Using GPAW 26.7.0 with PBE+D3(BJ), a series of runs is made to locate the pressure at which the band gap of Rb2SeI3Cl3 (R3m) matches 0.608 eV to within 0.030 eV. Structural relaxation was carried out separately, with PBEsol, before the present calculations were run. Runs may be carried out at 0, 2, 4 and 6 GPa, and at no other settings.

The first run, at 0 GPa, gives 1.272 eV. The first run was made at one end of the range of settings, and its value came out too high. Only settings on one side of it therefore remain, so 4 GPa was run next, giving 0.712 eV. The change was in the right direction but too small. A run further along, at 6 GPa, gives 0.544 eV. Between the adjacent settings 4 GPa and 6 GPa the result crosses 0.608 eV, but neither result is within tolerance, so no available setting qualifies. The closest is 6 GPa (0.544 eV). Interpolating linearly between them gives an estimate of about 5.2 GPa.

All runs discussed in this section are collected in the table below, in chronological order.

```json
[
  {"pressure (GPa)": 0, "band gap (eV)": 1.272},
  {"pressure (GPa)": 4, "band gap (eV)": 0.712},
  {"pressure (GPa)": 6, "band gap (eV)": 0.544}
]
```